Screening of crystals that contain lead for a given transverse speed of sound

The goal is a crystal with a transverse speed of sound of 2.969 km/s, within 0.050 km/s. The candidates are 14 crystals that contain lead. We compute them one after another with PET-OMAD-S in UPET. The table gives the volume per atom of the candidates, taken from earlier calculations.

```
candidate           volume per atom (Å³)
CdPb3S4 (R-3m)                      24.1
Ge4PbTe2Se3 (R3m)                   24.7
Si4Ge3Pb2C3 (P3m1)                  18.2
GePb6C5 (Pmm2)                      20.1
Pb4TeSeS2 (R3m)                     28.2
MoPbO4 (I4_1/a)                     14.7
Si3Pb3N8 (P-6)                      13.6
Sn5Pb5Te4S6 (Cm)                    27.9
SnPb3Te4 (Pm-3m)                    32.9
Ge9Pb (Cm)                          24.4
CdPbS2 (R-3m)                       22.5
Ge11Pb3 (R3m)                       26.5
La3PbS4 (Pm-3m)                     24.9
Sr3PbO (Pm-3m)                      26.8
```

Among crystals that contain lead, those with a larger volume per atom mostly have a lower transverse speed of sound, according to earlier results. The search uses this trend.

The search begins with SnPb3Te4. Its transverse speed of sound is 1.629 km/s. The result is too low. We therefore pick a crystal with a smaller volume per atom: Si4Ge3Pb2C3, at 18.2 Å³. It gives 2.858 km/s. A linear estimate from the last two results suggests a volume per atom near 16.9 Å³. The closest remaining candidate is MoPbO4, with 14.7 Å³. Its result is 1.895 km/s. The result for MoPbO4 moved away from the target, against the rule of thumb. The volume per atom is therefore not the only factor. The search continues. Since the value is below the target, we try Si3Pb3N8, with a smaller volume per atom of 13.6 Å³. This gives 2.962 km/s. This lies within the tolerance, so this crystal is the one looked for.